This report tracks a search: we vary the share of P replaced by Mo for CuPN2 (I-42d) until its lattice parameter c reaches 8.072 Å within 0.020 Å, calculating with MACE-MPA-0 in MACE. We restrict the search to 0, 6.25, 10 and 25 %, since the setup allows runs at these settings only.

We begin with a run at 0 %, which gives 7.696 Å. At the outermost setting the first run gives a value that is too low. The remaining candidates all lie on one side, and the next run, with 10 %, gives 7.922 Å. The direction is right and the step too small. We go on to 25 % and get 8.083 Å. This lies within the tolerance, and the search closes after three runs. We interpolate between the runs and find that 8.072 Å exactly corresponds to about 23.98 %.